Among 10 crystals that contain nitrogen, we search for one with a density of 8.6 g/cm³ within 0.2 g/cm³, calculating each candidate separately with PBE in VASP 6.6.1. The candidates and their known mean atomic masses are listed in the table.

| candidate | mean atomic mass (u) |
|---|---|
| ZrTaN2 (P3m1) | 75 |
| V3CdN (Pm-3m) | 56 |
| Zr2RuN3 (P-3m1) | 54 |
| SiGe3Sn2N8 (C2) | 43 |
| HfAlCN (P3m1) | 58 |
| Y2AlGaN4 (Pm) | 41 |
| YScN2 (C2/m) | 40 |
| SnPN3 (Amm2) | 38 |
| VMo2N3 (R32) | 47 |
| ZrHf3CN3 (Amm2) | 85 |

Earlier results for crystals that contain nitrogen show that those with a higher mean atomic mass mostly have a higher density. This was used to guide the choice of the next candidate.

1. The first candidate is Zr2RuN3, and its density comes out as 8.0 g/cm³.
2. The value lies below the target. The next candidate, HfAlCN, has a higher mean atomic mass of 58 u and gives 8.5 g/cm³.

The result matches the target of 8.6 g/cm³ within the tolerance, so this crystal is the one sought.